# Search over pressure for a prescribed refractive index of SiO2 (P3_121)

Target: refractive index of SiO2 (P3_121) equal to 1.61, tolerance 0.01. Variable: pressure. Method: PBE. Program: Quantum ESPRESSO. Runs are available only at the following settings: 0, 3, 6 and 12 GPa.

Run 1, at 0 GPa: 1.56. The first run used a setting at one end of the available range and gave a value below the target. Only settings on one side remain. The next run uses 3 GPa and gives 1.59. A straight line through the two most recent results crosses the target at approximately 5.0 GPa. Calculated at 6 GPa: 1.61. This value lies within the tolerance around the target of 1.61, so the search stops here.

Each run described above appears below, ordered by time of execution.

| pressure (GPa) | long-wavelength refractive index |
|---|---|
| 0 | 1.56 |
| 3 | 1.59 |
| 6 | 1.61 |